At which thickness of a film with (001) faces does the density of states near the Fermi level of Fe (bcc) come to 1.52 states/eV per atom, within 0.02 states/eV per atom? We determine this with LDA in SIESTA 5.4.2. The crystal structures come from an earlier relaxation with PBE. Only the settings 5.7, 9.9, 14.2 and 18.4 Å are open to calculation.

Our first run uses 18.4 Å and returns 1.12 states/eV per atom. A first result below the target at the outermost setting leaves only one direction open. The search therefore turns to 14.2 Å and finds 1.17 states/eV per atom. The result approaches the target but does not reach it. A run further on, at 9.9 Å, gives 1.21 states/eV per atom. Continuing in the same direction, we calculate at 5.7 Å and get 1.51 states/eV per atom. With this value inside the tolerance, no further run is needed.